The aim was to find, among 8 crystals of three elements, a crystal whose effective electron mass equals 0.16 mₑ to within 0.01 mₑ. Each candidate was calculated in turn using PBE in ABINIT 10.8.3. The geometries were taken from earlier relaxations performed with LDA.

The band gap of each candidate, as obtained in earlier calculations, appears in the table below.

| candidate | band gap (eV) |
|---|---|
| YInN2 (P3m1) | 0.6 |
| BaHI (P4/nmm) | 2.4 |
| Na3ICl2 (P-6m2) | 2.6 |
| MgZnO2 (P4/mmm) | 1.8 |
| ScInN2 (P3m1) | 1.6 |
| Rb3ICl2 (P-6m2) | 3.6 |
| AlB3P4 (P-43m) | 0.9 |
| LuInN2 (P3m1) | 0.9 |

The selection relied on a trend seen in earlier results for crystals of three elements, in which a larger band gap usually accompanies a larger effective electron mass.

The search started with MgZnO2, yielding 0.25 mₑ. Since the value was too high, LuInN2 was calculated next, its band gap of 0.9 eV being smaller. The result was 0.15 mₑ. This crystal thus satisfies the target of 0.16 mₑ and concludes the search.